# Picking a crystal by minimum direct gap among crystals of space group P3m1 that contain oxygen

The goal is to find, among 12 crystals of space group P3m1 that contain oxygen, a crystal whose minimum direct gap is 2.43 eV to within 0.10 eV. The minimum direct gap was computed with LAK in VASP, candidate by candidate.

The mean atomic mass is already known for every candidate:

| candidate | mean atomic mass (u) |
|---|---|
| ScBiO3 | 60 |
| RbLiSO | 35 |
| LuYO3 | 62 |
| LaYIn2O6 | 55 |
| BaTiO3 | 47 |
| KLiSO | 24 |
| NaLiSO | 19 |
| CsLiSO | 47 |
| ScInO3 | 42 |
| CaZnO2 | 34 |
| Zr2HfPb3O9 | 75 |
| MgZnO2 | 30 |

The earlier results for crystals of space group P3m1 that contain oxygen point to a trend: a higher mean atomic mass mostly goes along with a larger minimum direct gap. That's what guides the choice here. NaLiSO comes first, at 0.50 eV. Since the result is below the target, I picked a crystal with a higher mean atomic mass, BaTiO3 with 47 u, and got 2.36 eV. This crystal fits 2.43 eV, which means the search is over after two runs.